## Biaxial strain in the (001) plane and the volume per atom of Cd3As2 (P4_2/nmc)

For Cd3As2 (P4_2/nmc), the question is which biaxial strain in the (001) plane gives a volume per atom of 25.630 Å³ within 0.010 Å³. Each run is a PBEsol calculation in VASP. The answer is limited to the computed settings, which are -0.5, 0, +0.5 and +1 %.

The search begins at -0.5 % with a result of 25.399 Å³. The current result is too low, and stretching a crystal usually gives it more volume. The search therefore moves to +0.5 %. This gives 25.558 Å³. By linear estimate from the last two runs, the target lies near +0.95 %. The run at +1 %, the closest setting available, gives 25.633 Å³. This is within the tolerance of the target, and the search ends after three runs.